Among 9 crystals of space group P4mm, we look for a bulk modulus of 136 GPa within 3 GPa. Candidates are run one after another, with MACE-MPA-0 in MACE 0.3.16.

Here is the volume per atom of each candidate, taken from earlier calculations.

\begin{tabular}{lr}
\hline
candidate & volume per atom (Å³) \\
\hline
LaB5C & 9.9 \\
TiNbCo9W & 11.9 \\
MnFe7Ni5Ir & 11.7 \\
Nb5Co11 & 12.8 \\
Al2CoPt3 & 14.0 \\
Hf2ZnPt & 18.1 \\
MnZn2Al2Ni3 & 12.4 \\
ScCoBC & 10.6 \\
Al2NiCu2Ag & 13.3 \\
\hline
\end{tabular}

In crystals of space group P4mm, a lower bulk modulus mostly goes with a larger volume per atom, according to earlier results. This guides the search. We calculate LaB5C first and get 213 GPa. This is too high, so we pick a crystal with a larger volume per atom: Al2CoPt3, at 14.0 Å³. It gives 173 GPa. Fitting a straight line to the last two results points to about 17.8 Å³ in volume per atom. Among those left, Hf2ZnPt is nearest with 18.1 Å³. Its result is 138 GPa. That matches 136 GPa. The search ends after three runs.